# Finding a crystal with a given formation energy among crystals of space group C2/m

Goal: one of 12 crystals of space group C2/m with a formation energy of -1.560 eV/atom, within 0.070 eV/atom. Candidates are calculated singly with PBEsol in GPAW 26.7.0.

Below, each candidate is listed with its mean atomic mass, which I already have.

\begin{tabular}{lr}
\hline
candidate & mean atomic mass (u) \\
\hline
Y6ScInN8 & 50.3 \\
NbV3O8 & 31.1 \\
Cr2CuO3 & 35.9 \\
Rb2TeO3 & 57.8 \\
Co2Rh3Ru & 87.9 \\
Cs2SnSe3 & 103.6 \\
Cu5Au2 & 101.7 \\
Li2Au5 & 142.7 \\
FeCo4 & 58.3 \\
W4Mo3 & 146.2 \\
Cu2Ag3Cl5 & 62.8 \\
ZnNiS2 & 47.0 \\
\hline
\end{tabular}

I choose the next candidate using a trend seen earlier for crystals of space group C2/m: where the mean atomic mass is higher, the formation energy is mostly higher as well. My first run is for Li2Au5, and the result is -0.269 eV/atom. The result is above the target. Next is Co2Rh3Ru, with a lower mean atomic mass of 87.9 u, which gives 0.104 eV/atom. With Co2Rh3Ru the result went the wrong way, which shows that the mean atomic mass is not the only factor. I carry on. Since the result exceeds the target, I choose NbV3O8, with a lower mean atomic mass of 31.1 u. It yields -2.466 eV/atom. Drawing a straight line through the last two points, I expect the target near a mean atomic mass of 51.1 u. I take Y6ScInN8, at 50.3 u the nearest one left, and get -1.618 eV/atom. With this crystal the search is complete after four runs.